The question is which of 9 crystals that contain cobalt has a mean nearest-neighbour distance of 2.37 Å, within 0.02 Å. The mean nearest-neighbour distance is calculated for one candidate at a time with PBE in VASP. The mean atomic mass is already known for every candidate and is listed below.

```
candidate,structure,mean atomic mass (u)
Zn2CoAu,P4/mmm,96.7
SrCo2O3,Cmmm,42.2
CoNiPtRu,Pmmm,103.4
Ti3Co3Si2Ge,P-62m,49.9
Co2Pd,P6_3/mmc,74.8
CoNi3Si8,P4/mmm,38.3
Co3Ni3Sn2,Pmm2,73.8
LiFe3Co3Si2Ge2,R3m,50.2
CoCu2SiO4,I-42m,34.8
```

Since earlier results for crystals that contain cobalt show that a higher mean atomic mass mostly comes with a larger mean nearest-neighbour distance, that relation is used to decide which candidate to try. Starting with Co2Pd, the calculation gives 2.46 Å. That is too high, so the next candidate should have a mean atomic mass that is lower: Co3Ni3Sn2, with 73.8 u. It gives 2.55 Å. The result for Co3Ni3Sn2 moved away from the target, against the rule of thumb, so the mean atomic mass is evidently not all that matters. The search continues regardless. As the result lies above the target, the search continues with LiFe3Co3Si2Ge2, where the mean atomic mass is lower at 50.2 u, and obtains 2.38 Å. That matches the target of 2.37 Å, and the search ends after three runs.